# A search among crystals of space group P3m1 that contain antimony for a given Debye temperature

The question here is which of 14 crystals of space group P3m1 that contain antimony has a Debye temperature of 248.54 K, within 6.00 K. The Debye temperature is calculated one candidate at a time with r2SCAN in the unnamed code.

To guide the choice, the table below gives the known mean atomic mass of every candidate.

| candidate | mean atomic mass (u) |
|---|---|
| GaIn5SbAs5 | 95 |
| Ga2InSbAs2 | 88 |
| Ga6Sb3As2P | 80 |
| In4SbAs2P | 95 |
| Al2GaSbAs2 | 66 |
| Al6SbAs5 | 55 |
| Ga6SbAs5 | 76 |
| Ga4SbAs2P | 73 |
| Al3Ga3SbAs5 | 66 |
| In6SbAs5 | 99 |
| AlB2SbP2 | 39 |
| GaIn5SbP5 | 77 |
| Al3GaIn2Sb6 | 93 |
| AlIn3Sb3N | 94 |

Earlier results for crystals of space group P3m1 that contain antimony show that those with a higher mean atomic mass mostly have a lower Debye temperature. This guides the choice of the next candidate.

For In6SbAs5, the first crystal calculated, the result is 234.16 K. Since the value is too low, the next candidate is GaIn5SbAs5, with a lower mean atomic mass of 95 u. Its result is 241.21 K. A straight line through the last two results places the target at a mean atomic mass of about 91 u. The closest remaining candidate is Al3GaIn2Sb6 (93 u), which gives 252.36 K. This crystal therefore meets the requirement, which completes the search.